Among 10 crystals that contain vanadium, one with a density of 4.88 g/cm³ is sought, within 0.30 g/cm³. The density comes from PBEsol runs in the unnamed plane-wave code, one candidate after the other. Each candidate's mean atomic mass, known beforehand, is given below.

```
candidate  structure  mean atomic mass (u)
Hf2VCN2         P3m1                  74.7
HfVN2            R3m                  64.4
Zr2VCN2         P3m1                  45.6
VRuBi2O6      P4/mmm                  66.6
VMnAg5            Cm                  92.2
Cs4V2S5           Cm                  72.2
V2O5            Cmmm                  26.0
ScVO4       I4_1/amd                  26.6
TaVRuW         F-43m                 129.2
ZrTaVN3          P-6                  60.9
```

Earlier results for crystals that contain vanadium show that those with a higher mean atomic mass mostly have a higher density. This guides the choice of candidate.

VMnAg5 comes first. Its density is 9.53 g/cm³. The last result is too high. A lower mean atomic mass points to Zr2VCN2 (45.6 u), which gives 6.95 g/cm³. Too high. Next comes ScVO4, with a lower mean atomic mass of 26.6 u. Result: 3.82 g/cm³. The search ends here without a match. Going by the results so far and the search rule, the wanted crystal should have a mean atomic mass between 26.6 u and 45.6 u. None of the untried candidates falls in that range. The closest result was that of ScVO4, at 3.82 g/cm³.